## Log: screening crystals of space group R-3m by effective electron mass

Question for this entry: which of the 8 crystals of space group R-3m reaches an effective electron mass of 1.0 mₑ (within 0.1 mₑ)? Each candidate gets its own r2SCAN+D4 calculation in VASP. I collected the band gap of the candidates from earlier calculations:

```
candidate	band gap (eV)
La2Te2S	1.37
Sb2S3	0.58
Bi2Se3	0.66
KN3	4.75
AgHF2	1.91
Bi2Te3	0.74
LiN3	3.99
K4SeS	2.60
```

I go by a trend among crystals of space group R-3m: a larger band gap usually comes with a larger effective electron mass. I started with Sb2S3 and got 0.2 mₑ. Below target. Next candidate: K4SeS, band gap 2.60 eV, which is larger. It gives 0.4 mₑ. That is too low, so next is a crystal with a larger band gap: KN3, at 4.75 eV. It gives 1.0 mₑ. Good enough: this crystal meets the target, and it took three runs.